# Tuning the band gap of ZrHf3O8 (R-3m) by pressure

For ZrHf3O8 (R-3m), the pressure is varied until the band gap comes within 0.010 eV of 4.092 eV, with each setting calculated in VASP at the r2SCAN level. Runs are restricted to the settings 0, 5, 10 and 15 GPa.

At 0 GPa, a value of 4.071 eV is obtained in the first run. The first run was made at the extreme setting of the range, and the value obtained there was too low. Only settings on one side remain, so 5 GPa is run next. It gives 4.129 eV. Neither 0 GPa nor 5 GPa gives a result within the tolerance, although the target of 4.092 eV lies between their results and no setting exists between them. The nearest result is 4.071 eV, obtained for 0 GPa. By straight-line interpolation, the target would be reached at about 1.8 GPa.